### Dependence of the band gap of Ga6AsP5 (P3m1) on shear strain between [0001] and [1-100]

For Ga6AsP5 (P3m1), the shear strain between [0001] and [1-100] is adjusted until the calculated band gap lies within 0.01 eV of 0.94 eV. All runs use LDA in SIESTA. All calculations use structures previously relaxed with r2SCAN. Runs can be performed at 0, +2.25, +4.5 and +6.75 %, and at no other setting.

A first calculation at 0 % returns 0.96 eV. With +4.5 %, the next run gives 0.91 eV. This setting was chosen because the first run, made at the outermost available setting, gave a value above the target, which leaves settings on one side only.

A straight line through the two most recent runs puts the target at roughly +1.8 %. The next run uses +2.25 %, the closest possible setting, and yields 0.94 eV. With this result the target of 0.94 eV is reached within the tolerance, and the search stops.

All runs described above are listed below in the order in which they were made.

\begin{tabular}{lr}
\hline
strain (\%) & band gap (eV) \\
\hline
0 & 0.96 \\
4.5 & 0.91 \\
2.25 & 0.94 \\
\hline
\end{tabular}